Target: a minimum direct gap of 3.708 eV for MgZnO2 (I-42d), within 0.009 eV. Setting varied: biaxial strain in the (001) plane. Method: HSE06 in VASP. Structure relaxation was done with PBEsol prior to the calculations listed here. Values are available at -0.75, 0, +0.75 and +1.5 %. Other settings have no entries.

At 0 %, the first run gives 3.724 eV. This is above the target, and the direction is not yet known. The next run is at +1.5 % and gives 3.642 eV. The target lies between the results at 0 % and +1.5 %. So the next run is at +0.75 %, between them. It gives 3.681 eV. The search ends without a match. The target, 3.708 eV, falls between the results for 0 % and +0.75 %. These are neighbouring settings, but neither is close enough. 0 % comes closest, at 3.724 eV. Linear interpolation puts the target near +0.28 %.